# Looking through crystals of space group P1 for a given minimum optical phonon frequency

Which of 12 crystals of space group P1 has a minimum optical phonon frequency of 100 cm⁻¹, within 3 cm⁻¹? We calculate the minimum optical phonon frequency for one candidate at a time with SevenNet-l3i5 in SevenNet 0.13.0. Before starting, we gather the volumes per atom of the candidates from earlier calculations, as shown in the table below.

```
candidate	volume per atom (Å³)
ZrGe2S2O4	18.42
Al2GaInSbP3	24.38
Al5GaWO12	9.54
Zr3HfO8	12.10
ZrHf3O8	11.83
ScAl5WO12	9.82
Zn2CdSnO4	14.86
Hf4SO7	12.19
TiGe2S2O4	18.68
Al2GaInSbN3	16.32
Si4GeSnN8	11.02
Mg4Hf2SiGeN8	12.98
```

To choose the next candidate, we rely on a trend seen in earlier results for crystals of space group P1: a larger volume per atom mostly comes with a lower minimum optical phonon frequency.

Our first choice is ZrHf3O8. Its minimum optical phonon frequency is 107 cm⁻¹.

The value is too high. Hf4SO7 has a larger volume per atom, namely 12.19 Å³, so it comes next, giving 79 cm⁻¹.

The result is below the target, so we pick a crystal with a smaller volume per atom. Zr3HfO8, at 12.10 Å³, gives 102 cm⁻¹.

This is the crystal we were looking for, and the search ends here.